For Nb2V2WC5 (R-3m), which biaxial strain in the (0001) plane brings the mean nearest-neighbour distance to 2.1194 Å, within 0.0020 Å? Each trial is a PET-OMAD-S calculation in UPET 0.3.1. The available settings are -2, -1, 0, +1 and +2 %. There are no runs at any other setting.

Starting point: +2 %, which gives 2.1510 Å.

Current value: too high. The physics says that stretching a crystal usually moves its atoms apart, so the next setting is +1 %, and it yields 2.1431 Å.

A straight line through the last two runs reaches the target at about −2.0 %. The nearest available setting is −2 %, which gives 2.1203 Å.

That is within the tolerance, so the search stops here.